Adjusting share of Zn replaced by Cd to reach a target density in MgZn5O6 (C2)

The aim is to find the share of Zn replaced by Cd at which the density of MgZn5O6 (C2) reaches 5.849 g/cm³, within 0.040 g/cm³, using SevenNet-0+D3(BJ) calculations in SevenNet 0.13.0. At present, the calculations can be carried out at 0, 20, 60, 80 and 100 % only.

A first run at 60 % comes out at 5.713 g/cm³. Since the value is too low and a single run gives no direction, 20 % is tried next, with a result of 5.347 g/cm³. The linear estimate through the last two points is about 75 %. At 80 %, the nearest setting available, the result is 5.860 g/cm³. Here the result falls within the tolerance around the target 5.849 g/cm³, and the search ends.